Lattice parameter a of Al2PN (P3m1) as a function of pressure

The aim of this series of runs is to find the pressure at which the lattice parameter a of Al2PN (P3m1) reaches 3.426 Å, within 0.003 Å. Each run is an LDA calculation in VASP. Calculations in this data set can be run only at 0, 1.5, 3, 4.5 and 6 GPa, and no intermediate settings are available.

A first calculation at 0 GPa returns 3.448 Å. The value so far was too high, and since pressure usually shortens the lattice parameters, the search moved to 3 GPa, which gave 3.417 Å. Drawing a straight line through the two most recent results puts the target at about 2.1 GPa. The closest setting that can be used is 1.5 GPa, which gives 3.432 Å. Although the target of 3.426 Å lies between the results of 1.5 GPa and 3 GPa, which are neighbours among the available settings, neither result is within the tolerance, so no setting was found. Of the two, 1.5 GPa is closer, at 3.432 Å, and a straight line through both results reaches the target near 2.1 GPa.